Calculations with HSE06, performed in the unnamed code for one candidate at a time, are used to find which of 11 crystals of three elements has a band gap of 2.5 eV to within 0.2 eV. All structures were first relaxed using PBEsol, and the present calculations were performed on these relaxed structures.

As a basis for the selection, the table lists the previously known mean atomic mass of each candidate.

```
candidate  structure  mean atomic mass (u)
YScN2         P4/mmm                 40.47
TaSN          P4/nmm                 75.67
Bi4Te3Se3         Pm                145.56
ZrSiO4        P2_1/c                 30.55
HfSn3O8         R-3m                 55.22
HfSnO4          Cmmm                 60.20
ZrGeO4         P-4m2                 37.98
Sc5GaN6         C2/m                 31.55
LiGaO2      P4_12_12                 27.17
BaMn2In2      I4/mmm                 95.37
Si2SnO6           C2                 30.10
```

The choice of candidates is guided by earlier results for crystals of three elements, in which a higher mean atomic mass mostly accompanies a smaller band gap. Starting with TaSN, one obtains a band gap of 0.9 eV. The value is below the target. A lower mean atomic mass is therefore sought, and YScN2 (40.47 u) is calculated next, giving 0.9 eV. Since the result is too low, the search moves to a lower mean atomic mass. The candidate LiGaO2, whose mean atomic mass is 27.17 u, gives 5.1 eV. According to a linear estimate based on the last two results, the target corresponds to a mean atomic mass of about 35.40 u. ZrGeO4, at 37.98 u, is the closest candidate remaining and gives 2.6 eV. This result matches the target within the tolerance, so the crystal is the one being looked for. The search required four runs.